**Search among crystals with the cubic perovskite structure for a target elastic constant C11**

The search covers 10 crystals with the cubic perovskite structure. Elastic constant C11 is calculated successively with PBE in CP2K until a value within 10.0 GPa of 49.7 GPa is found.

Table: formation energy per candidate, from earlier calculations.

```
candidate,formation energy (eV/atom)
SrHfS3,-1.77
ZrGeO3,-2.05
MgTlH3,0.08
SrSnO3,-2.03
TiGeO3,-2.01
BaSnO3,-2.05
SrHfO3,-3.43
CsPbI3,-1.18
PbTiO3,-2.28
HfGeO3,-2.24
```

Trend used for selection, valid for crystals with the cubic perovskite structure: a higher formation energy usually goes with a lower elastic constant C11, according to earlier results.

1. The search starts with SrSnO3, which gives 251.4 GPa.
2. Too high. Next candidate with a higher formation energy: CsPbI3 (-1.18 eV/atom), result 35.0 GPa.
3. The result falls short of the target. The next choice, SrHfS3, has a lower formation energy of -1.77 eV/atom and gives 157.9 GPa.

The search ended without a match. Based on the results so far and the rule that guided the search, the wanted crystal should have a formation energy between -1.77 eV/atom and -1.18 eV/atom. None of the untried candidates lies in that range. The closest result was that of CsPbI3, at 35.0 GPa.